Searching crystals that contain lanthanum for a target band gap

I look for a band gap of 3.114 eV, within 0.100 eV, among 10 crystals that contain lanthanum. Each candidate is calculated separately with LDA in the unnamed plane-wave code.

From previous calculations, the candidates have the following formation energies:

| candidate | structure | formation energy (eV/atom) |
|---|---|---|
| LaBiSe2O | P4/nmm | -1.833 |
| LaLuNb2O8 | C2 | -3.464 |
| LaLuAl2O6 | P4/mmm | -3.594 |
| La2GaInNi8 | P-6m2 | -0.336 |
| LaNbSiGeO8 | I-4m2 | -2.854 |
| LaScTaNbO8 | C2 | -3.446 |
| SrLaCuO4 | I4mm | -2.580 |
| LaAl2BiO6 | P4/mmm | -3.052 |
| La2TiMnO6 | Fm-3m | -3.280 |
| LaYI2O2 | Imma | -3.137 |

I rely on a trend seen in earlier results for crystals that contain lanthanum: a higher formation energy usually means a smaller band gap.

La2GaInNi8 comes first. It gives 0.000 eV. Too low a result was obtained, and the next candidate, SrLaCuO4, was picked for its lower formation energy of -2.580 eV/atom. Its result is 0.000 eV. That is below the target. Next is LaLuAl2O6, with a lower formation energy of -3.594 eV/atom. Result: 3.178 eV. This crystal meets the target. Done after three runs.